**Searching crystals of space group P-3m1 for a target basal-plane product of resistivity and mean free path**

Among 16 crystals of space group P-3m1, one with a basal-plane product of resistivity and mean free path of 8.63 ×10⁻¹⁶ Ω m² (tolerance 0.30 ×10⁻¹⁶ Ω m²) is wanted. Candidates are calculated singly with PBE in VASP 6.6.1.

Known values of Fermi velocity from earlier calculations are collected here for all candidates.

```
candidate  mean Fermi velocity (×10⁵ m/s)
FeCoNi2                              2.83
NiAgSn2                              7.53
CoAg                                 4.65
FeNi2Pt                              2.87
FeNi2Ir                              2.49
Co3B                                 2.94
TaW2                                 7.14
AlCo3                                2.48
FeCo3                                2.63
NiPd                                 1.96
PdPt                                 2.72
HfTaC2                               5.99
HfNbC2                               5.25
CuAgSn2                             10.23
RhRu                                 4.33
TaMoC2                               3.83
```

For crystals of space group P-3m1, earlier results link a higher Fermi velocity to a larger basal-plane product of resistivity and mean free path in most cases. This trend guides which candidate is tried next.

The search begins with TaW2, whose basal-plane product of resistivity and mean free path is 9.00 ×10⁻¹⁶ Ω m². Too high. The next candidate, HfTaC2, has a lower Fermi velocity of 5.99 ×10⁵ m/s and gives 12.58 ×10⁻¹⁶ Ω m². The result for HfTaC2 moved away from the target, against the rule of thumb, so the Fermi velocity is not all that counts. Since the value is too high, we choose AlCo3, whose Fermi velocity is lower at 2.48 ×10⁵ m/s. The result is 6.78 ×10⁻¹⁶ Ω m². A linear estimate from the last two results points to a Fermi velocity near 3.60 ×10⁵ m/s. The closest remaining candidate is TaMoC2, at 3.83 ×10⁵ m/s, with a result of 8.78 ×10⁻¹⁶ Ω m². This crystal meets the target of 8.63 ×10⁻¹⁶ Ω m² within tolerance, so the search stops.